Among 13 crystals of four elements, the task is to find one with a minimum direct gap of 1.0 eV, within 0.2 eV. The minimum direct gap is calculated with HSE06 in VASP, one candidate at a time. Before these calculations, the structures were relaxed with PBE. The known mean atomic mass of all candidates is listed below.

```
candidate   structure  mean atomic mass (u)
LaAl2BiO6         R32                  49.8
BaZrSi3O9       P-6c2                  32.6
CdHg3Se2S2       P3m1                 117.0
CsRbSnI6        F-43m                 122.1
CaSc2ZrO6          R3                  31.7
KHf2BiO6         Pmm2                  70.1
Cs2BiPO4           C2                  71.2
Si2Ge3SnN8         Pm                  36.1
Na2BiSbO4          C2                  55.1
NbInPb2O6        Amm2                  71.8
LaAl2BiO6        Imm2                  49.8
ScAlGa2N4          Pm                  33.4
ZrTi2Pb3O9      P-3m1                  63.5
```

Earlier results for crystals of four elements show that those with a higher mean atomic mass mostly have a smaller minimum direct gap. This guides the choice of candidates.

We start with ScAlGa2N4, which gives 3.8 eV.

That is too high. A candidate with a higher mean atomic mass is needed, so NbInPb2O6 (71.8 u) comes next and gives 4.0 eV.

Contrary to the rule of thumb, NbInPb2O6 moved the result further from the target. This shows that the mean atomic mass is not all that matters. We continue. Since the value is too high, the next choice is CsRbSnI6, with a higher mean atomic mass of 122.1 u. The result is 1.0 eV.

This crystal meets the requirement, and the search ends here.